The question is what biaxial strain in the (001) plane brings the mean nearest-neighbour distance of BaTiO3 (P4mm) to 2.101 Å, give or take 0.001 Å. It is settled by PBE calculations in VASP 6.6.1. No setting other than -0.75, 0, +0.75 and +1.5 % can be run.

A first run is made at 0 %. It gives 2.093 Å.
+1.5 % is tried next because the value so far is too low and stretching a crystal usually moves its atoms apart. The result is 2.109 Å.
A straight line through the two latest points meets the target at roughly +0.75 %. Next is +0.75 %, the nearest available, giving 2.101 Å.
That is within the tolerance, so the search ends here.